At which pressure does the minimum optical phonon frequency of BaZrO3 (cubic perovskite) reach 142.10 cm⁻¹, within 0.70 cm⁻¹? This is answered by calculations with rigid-ion Morse in LAMMPS. We can perform runs at 0, 3, 6 and 12 GPa, but at no other settings.

Run 1 is made at 0 GPa. It gives 134.58 cm⁻¹. At the outer end of the range, the first run fell short of the target. This leaves one direction open, and the protocol continues with 3 GPa. The value obtained there is 138.63 cm⁻¹.

The last two runs, joined by a straight line, point to roughly 5.6 GPa. The closest setting that can be used is 6 GPa, and it yields 142.35 cm⁻¹. That is within the tolerance, and no further run is needed.